Crystals that contain aluminium: search by effective hole mass

Among 10 crystals that contain aluminium, a crystal is sought whose effective hole mass is 0.41 mₑ ± 0.06 mₑ. Candidates are calculated one by one with PW91 in PySCF 2.15.1. Before the calculations reported here, each structure was relaxed using PBEsol.

Earlier calculations give the following values of band gap for the candidates.

| candidate | band gap (eV) |
|---|---|
| AlP (zinc blende) | 1.65 |
| ScAl2GaN4 (P-42m) | 3.00 |
| AlIn2SbP2 (Imm2) | 0.32 |
| AlAs (wurtzite) | 1.79 |
| AlP (wurtzite) | 2.01 |
| ScAl2GaO6 (R3) | 4.72 |
| YAl2GaN4 (P-42m) | 1.86 |
| Al2SbAs (P3m1) | 0.34 |
| Al2AsP (P3m1) | 1.78 |
| Al3SbAs2 (P3m1) | 0.74 |

Rule from earlier results, limited to crystals that contain aluminium: a larger band gap mostly goes with a larger effective hole mass. This rule guides the choice.

Starting with YAl2GaN4, the calculated effective hole mass is 1.54 mₑ. Too high. Next: AlIn2SbP2, with a smaller band gap (0.32 eV). Result: 0.11 mₑ. A linear estimate gives about 0.64 eV for the band gap required. Among the candidates not yet calculated, Al3SbAs2 is closest at 0.74 eV. Its result is 0.24 mₑ. A straight line through the last two results puts the target at a band gap of about 1.29 eV. Of the crystals left, AlP (zinc blende) comes nearest, with 1.65 eV, and gives 0.35 mₑ. The tolerance is met, and this crystal is the one looked for. The search took four runs.